# SiGeN2O (Cc): solving for the biaxial strain in the (100) plane at a wanted density

The aim is the biaxial strain in the (100) plane at which SiGeN2O (Cc) has a density of 3.669 g/cm³ (tolerance 0.004 g/cm³). Runs were done with PET-OMAD-S in UPET. The setting can only take the values 0, +0.5, +1 and +1.5 %.

A first run at 0 % yields 3.731 g/cm³. The last value is too high, and stretching a crystal usually lowers its density. The next setting is therefore +0.5 %, with a result of 3.702 g/cm³. From a linear estimate the target lies at about +1.07 %, so next is +1 %, the closest available. It gives 3.672 g/cm³. That is within the tolerance of the target, so the search stops here after three runs.